This section determines the share of Ta replaced by Nb at which the density of LiTaO3 (R3c) equals 4.697 g/cm³ to within 0.100 g/cm³, using PBEsol calculations in Quantum ESPRESSO. Runs can be performed at 0, 25, 50, 75 and 100 % and at no other settings.

Starting at 75 %, the calculation returns 5.375 g/cm³. This is too high, and a single run does not show in which direction to move. A second run is therefore made at 50 %, giving 6.073 g/cm³. A straight line through the last two runs reaches the target at about 99 %. The nearest available setting, 100 %, gives 4.676 g/cm³. The target is reached at 100 %, where the value is 4.676 g/cm³. In total, three runs were required.